In this example we wanted to know at which biaxial strain in the (111) plane the maximum atomic spin moment of Mn4Ni3Pd (Im-3m) reached 3.176 μB, within 0.010 μB. We answered this with LDA calculations in VASP. We could only run calculations at 0, +1, +2 and +3 %, so we limited the search to these settings.

As a starting point we chose 0 %. The result was 3.054 μB.

We had started at one end of the range, and the result there was already too low. Because no setting lay further out on that side, the search could only continue in the other direction. The next run used +1 % and returned 3.104 μB.

We drew a straight line through the last two results. It crossed the target at about +2.4 %, so we ran the nearest available setting, +2 %, and got 3.153 μB.

Still short of the target, we kept going in the same direction to +3 %. The result was 3.203 μB.

Neither +2 % nor +3 % gave a result within the tolerance, although the target of 3.176 μB fell between them, and no setting lay between these two. The best we could do was +2 %, at 3.153 μB. Drawing a straight line between the two results, we estimated that the target would be reached at about +2.5 %.